### On the biaxial strain in the (001) plane at which In4As2PN (Cm) attains a set mean nearest-neighbour distance

Target: a mean nearest-neighbour distance of 2.377 Å for In4As2PN (Cm), within 0.001 Å, reached by adjusting the biaxial strain in the (001) plane. Each run is an LDA calculation in SIESTA. Runs are restricted to the settings 0, +0.8, +1.6 and +2.4 %.

First, +1.6 % is tried, giving 2.387 Å. So far the result is too high. It is known that stretching a crystal usually moves its atoms apart. The next setting was therefore +0.8 %, which gave 2.382 Å. A linear estimate from the last two runs puts the target near 0.00 %. The closest setting available is 0 %, which gives 2.377 Å. This is within the tolerance of the target, and the search ends.